The aim was a volume per atom of 12.162 Å³ for Al2Ga3InN6 (P-4m2), within 0.020 Å³, by varying the biaxial strain in the (001) plane. Calculations used PBE in VASP 6.6.1. Only -1.5, 0, +1.5 and +3 % are available as settings for the runs.

A first calculation at 0 % yields 12.018 Å³. The current result is too low. Because stretching a crystal usually gives it more volume, the search moved to +3 %, which gave 12.310 Å³. The linear estimate is +1.5 %. The nearest setting we can use is +1.5 %. It gives 12.173 Å³. The search stops here, since the result matches 12.162 Å³ within the tolerance.